Tuning the electron affinity of MoTe2 (P6_3/mmc) by number of layers

At which number of layers does the electron affinity of MoTe2 (P6_3/mmc) reach 3.89 eV, within 0.01 eV? This was determined by vdW-DF-cx calculations in SIESTA. The geometries were taken from an earlier relaxation performed with rev-vdW-DF2. Only the following settings can be computed: 1, 2, 3 and 4 layers.

A first calculation at 1 layer gives a value of 3.78 eV. With the first run at the outermost setting and its value too low, only settings on the opposite side are left to consider. The next run, at 3 layers, gives 3.89 eV. This result is close enough to the target, within the stated tolerance, and the search ends at this point.